Finding the pressure that gives KF (rock salt) its target minimum direct gap

The question for KF (rock salt) is at which pressure its minimum direct gap reaches 9.45 eV, within 0.05 eV. We answer it with HSE06@PBE calculations in GPAW 26.7.0. Before these calculations, the structures were relaxed with a different method, r2SCAN. For this study, runs are limited to 0, 2.5, 5, 7.5 and 10 GPa, with nothing in between.

Starting point: 0 GPa, which gives 8.39 eV. Too low at the very first setting, which was already at the edge of the range. So the search can only continue on one side, and 2.5 GPa is the next stop. It returns 8.69 eV. The straight line through the two most recent runs hits the target around 8.8 GPa. At 10 GPa, the nearest available setting, we get 9.45 eV. Close enough to the target of 9.45 eV, so we are done after three runs.